Among 12 crystals of space group P4/nmm that contain oxygen, one is sought whose mean nearest-neighbour distance equals 2.556 Å within 0.020 Å. Each candidate is calculated in turn with r2SCAN+rVV10 in VASP. For all candidates, the mean atomic mass is available in advance, as shown below.

| candidate | mean atomic mass (u) |
|---|---|
| YClO | 47 |
| CdO | 64 |
| CdCuO2 | 52 |
| ZnO | 41 |
| CdPbO2 | 88 |
| NiO | 37 |
| BaO | 77 |
| BiIO | 117 |
| SrO | 52 |
| GeO | 44 |
| CdGeO2 | 54 |
| MgGeO2 | 32 |

In earlier results for crystals of space group P4/nmm that contain oxygen, those with a higher mean atomic mass mostly had a larger mean nearest-neighbour distance. The search relies on this trend when choosing candidates.

Starting with NiO, the search obtains a mean nearest-neighbour distance of 1.880 Å. This is too low, so the next candidate should have a higher mean atomic mass: CdPbO2, with 88 u. It gives 2.258 Å. The value falls short of the target. The next choice is BiIO, which has a higher mean atomic mass of 117 u, and the calculation gives 2.682 Å. The search ended without a match. Judging from the results so far and the rule that guided the search, the sought crystal should have a mean atomic mass between 88 u and 117 u, but none of the untried candidates falls in that range. The closest result, 2.682 Å, belonged to BiIO.